We want the thickness of a hydrogen-capped film with (001) faces at which Ge (diamond) has a band gap of 2.15 eV. A tolerance of 0.07 eV is allowed. The runs use PBEsol in VASP. Only 4.3, 8.5, 12.8 and 17.1 Å can be used as settings.

First run: 12.8 Å. Result: 0.87 eV. This is too low. One run does not show which way to go. So a second run is made at 4.3 Å. It gives 2.14 eV. Close enough. The search stops after two runs.